## Choice of the strain along [1-100] under uniaxial stress for a wanted density in SrGa2 (P6/mmm)

The task is set for SrGa2 (P6/mmm). At which strain along [1-100] under uniaxial stress does its density come to 5.014 g/cm³, within 0.007 g/cm³? Calculations with SCAN in GPAW 26.7.0 are used to answer this. Available settings: -4.5, -3, -1.5 and 0 %. No other settings can be run.

The first run is made at −1.5 %. It gives 4.961 g/cm³. The present value is too low. The side to search is set by a known relation: stretching a crystal usually lowers its density. Accordingly −4.5 % is used. It yields 5.055 g/cm³. From a linear estimate, the target is expected near −3.2 %. So −3 % is used, as the closest setting. The result is 5.010 g/cm³. This lies within the tolerance of the target. The search is finished after three runs.

All runs described above are listed below in the order in which they were made.

```
strain (%),density (g/cm³)
-1.5,4.961
-4.5,5.055
-3,5.010
```